## A crystal with a set minimum direct gap among crystals of space group R3m

The task is to find a crystal with a minimum direct gap of 3.3 eV, within 0.1 eV, among 8 crystals of space group R3m. Calculations run one by one with HSEsol in VASP 6.6.1. The input structures had been relaxed with PBEsol first.

The mean atomic mass is already known for every candidate:

```
candidate  mean atomic mass (u)
AlBAs2                    46.91
CsGeBr3                   89.05
MgZnO2                    30.42
TiSiC2                    24.99
AlBP2                     24.93
AlGa3P3N                  42.88
AlBN2                     16.45
AlInSbAs                  84.62
```

For crystals of space group R3m, earlier results link mean atomic mass and minimum direct gap. A higher mean atomic mass mostly means a smaller minimum direct gap. The next candidate is chosen on that basis. The first candidate is AlBN2. Its minimum direct gap comes out as 5.2 eV. The result is above the target. AlBAs2 has a higher mean atomic mass (46.91 u) and is tried next. It gives 1.3 eV. Linear estimate: mean atomic mass about 31.29 u. Closest left: MgZnO2, at 30.42 u. Value: 3.3 eV. The target was 3.3 eV. This crystal meets it. No further candidates are needed.